Locating a crystal with a given ionisation energy among films with (010) faces

We have 11 films with (010) faces and want one with an ionisation energy of 5.639 eV, give or take 0.080 eV. The ionisation energy is obtained from HISS calculations in the unnamed plane-wave code, for one candidate after another. We take the structures as relaxed with HSE06, a separate method from the one behind the tabulated values. For reference, the table below lists the band gap of every candidate, taken from earlier calculations.

```json
[
  {"candidate": "Ag2GeTeS2(010)", "crystal structure": "Imm2", "film": "5.9 Å", "band gap (eV)": 1.61},
  {"candidate": "SrS3(010)", "crystal structure": "Aea2", "film": "4.0 Å", "band gap (eV)": 3.08},
  {"candidate": "Mg2CdSeS2(010)", "crystal structure": "Cmc2_1", "film": "7.1 Å", "band gap (eV)": 3.94},
  {"candidate": "Pb7Se2S5(010)", "crystal structure": "C2/m", "film": "8.5 Å", "band gap (eV)": 1.21},
  {"candidate": "Ga2In2Te5S(010)", "crystal structure": "Cm", "film": "8.3 Å", "band gap (eV)": 2.35},
  {"candidate": "Ba3MoO6(010)", "crystal structure": "C2/m", "film": "6.0 Å", "band gap (eV)": 4.14},
  {"candidate": "CaO2(010)", "crystal structure": "C2/c", "film": "3.5 Å", "band gap (eV)": 5.41},
  {"candidate": "CdSiN2(010)", "crystal structure": "Pna2_1", "film": "6.7 Å", "band gap (eV)": 3.25},
  {"candidate": "SrCa4O5(010)", "crystal structure": "C2/m", "film": "6.8 Å", "band gap (eV)": 3.85},
  {"candidate": "Ba2ZnAsN(010)", "crystal structure": "P2_1/m", "film": "6.2 Å", "band gap (eV)": 0.87},
  {"candidate": "Sc2TeS2(010)", "crystal structure": "Immm", "film": "12.6 Å", "band gap (eV)": 2.31}
]
```

We choose with a rule drawn from earlier results for films with (010) faces: a larger band gap mostly means a higher ionisation energy.

We calculate SrCa4O5(010) first and obtain 4.858 eV. The value is below the target, so we turn to a crystal with a larger band gap. For CaO2(010), at 5.41 eV, the result is 6.931 eV. Fitting a straight line to the last two results gives a band gap of about 4.44 eV for the target. The best match left is Ba3MoO6(010), with 4.14 eV, and it gives 5.603 eV. With 5.603 eV, Ba3MoO6(010) meets the target of 5.639 eV, after three runs.